## Screening crystals of space group P31m by bulk modulus

The task is to identify which of 11 crystals of space group P31m has a bulk modulus within 5.00 GPa of 195.11 GPa, calculating the bulk modulus with r2SCAN in the unnamed plane-wave code for one candidate at a time.

The table below lists the mean nearest-neighbour distance of every candidate, taken from earlier calculations.

| candidate | mean nearest-neighbour distance (Å) |
|---|---|
| AlGa2In3P6 | 2.414 |
| AlGa3In2Sb6 | 2.686 |
| Al3Ga2InN6 | 1.921 |
| AlGa2In3As3P3 | 2.478 |
| Al5GaN6 | 1.892 |
| AlGa2In3N6 | 1.967 |
| Si9Ge2Sn | 2.389 |
| Si2SnC | 2.017 |
| GaIn5N6 | 2.070 |
| Si6GeSn5 | 2.470 |
| Al3GaIn2N6 | 1.936 |

The search draws on a trend seen earlier for crystals of space group P31m: a larger mean nearest-neighbour distance mostly comes with a lower bulk modulus. For AlGa2In3P6, the first candidate, the bulk modulus comes out at 76.03 GPa. The result falls short of the target. Moving to a smaller mean nearest-neighbour distance, we take Al3Ga2InN6 (1.921 Å), which gives 193.25 GPa. This crystal meets the target of 195.11 GPa, and the search stops here.